# Change in volume per atom of MoSeS (R3m) as a function of pressure

Goal: find the pressure at which the change in volume per atom of MoSeS (R3m) reaches −4.77 %, within 0.20 %. Calculations with PBE+D3(BJ) in VASP. Runs are possible only at 1, 2, 3 and 4 GPa.

Run 1: 4 GPa, result −5.89 %.

Starting at an end of the range gave a value that was too low. That leaves settings on one side only. The next run uses 3 GPa and gives −4.71 %. That meets the target of −4.77 % within tolerance. Search closed after two runs.